# Finding the thickness of a film with (11-20) faces at which GaAlN2 (P3m1) reaches a target electron affinity

At which thickness of a film with (11-20) faces the electron affinity of GaAlN2 (P3m1) comes to 3.96 eV, within 0.01 eV, is settled here by calculations with LDA in CP2K. Before these calculations, all structures were relaxed with PBE. Within this work, runs are possible at 4.8, 6.3, 7.9 and 9.5 Å and at no other settings.

A first run is made at 9.5 Å and gives 3.90 eV.

Because the opening run already used the outermost setting and came out too low, the search could move in one direction only. The next run used 7.9 Å, with the result 3.97 eV.

The tolerance is satisfied at this point, which concludes the search.